Target for this search: an ionisation energy of 6.1 eV, within 0.1 eV, among 12 films with (100) faces. Candidates are calculated in turn with r2SCAN in the unnamed plane-wave code. As input, the calculations used structures previously relaxed with PBE. Each candidate's band gap, taken from earlier calculations, appears in the following table.

```
candidate,crystal structure,film,band gap (eV)
PdSeS(100),Pca2_1,8.8 Å,0.79
Sc2GeTe3Se(100),Imm2,14.5 Å,0.67
In5AsP4(100),Imm2,8.5 Å,1.44
Au4N3F3(100),C2,9.0 Å,0.36
Li3PSe2S2(100),P-42_1m,6.2 Å,2.80
TiVO4(100),I-4m2,3.8 Å,0.31
BiSbSe3(100),Pnma,17.4 Å,1.18
Al2O3(100),Pbcn,14.2 Å,4.74
TiWO5(100),Pmn2_1,5.7 Å,2.20
MgCoO2(100),Pmn2_1,9.8 Å,0.95
GaIn4As5(100),Imm2,8.6 Å,1.14
AlIn2As2N(100),Imm2,5.8 Å,0.31
```

Earlier results for films with (100) faces show that those with a larger band gap mostly have a higher ionisation energy. This guides the choice among the candidates. A first calculation on Al2O3(100) yields 6.4 eV. Since the result is above the target, Li3PSe2S2(100) is chosen next for its smaller band gap of 2.80 eV. Its result is 6.2 eV. With this result the crystal that was looked for has been found.